Among 12 crystals of three elements, we seek one with an effective electron mass of 0.545 mₑ to within 0.070 mₑ, calculating the effective electron mass with PBE in SIESTA for one candidate at a time.

The candidates are listed below together with their band gap, as obtained in earlier calculations.

| candidate | band gap (eV) |
|---|---|
| NbNO (I4_1md) | 1.07 |
| GaInS3 (Cm) | 0.73 |
| Al2InP3 (P3m1) | 1.34 |
| SiCO4 (P2_1) | 6.46 |
| Cd5PbSe6 (P3m1) | 0.87 |
| Sc2SO2 (I4/mmm) | 1.72 |
| Li2PtH4 (I4/mmm) | 1.85 |
| SrSnO3 (Imma) | 1.34 |
| Ga3AlAs4 (Pmm2) | 0.56 |
| SrHfO3 (I4/mcm) | 4.03 |
| Y3ReO8 (Cmcm) | 1.75 |
| Li2Ge2O5 (Ccc2) | 2.93 |

Previous results for crystals of three elements reveal a positive correlation: those with a larger band gap mostly exhibit a larger effective electron mass. This informs the order of evaluation.

Li2PtH4 is calculated first and gives 0.369 mₑ.

The result is below the target, so Li2Ge2O5, with a larger band gap of 2.93 eV, is calculated next and gives 0.517 mₑ.

As this matches the target within the tolerance, the crystal sought has been found and the search terminates.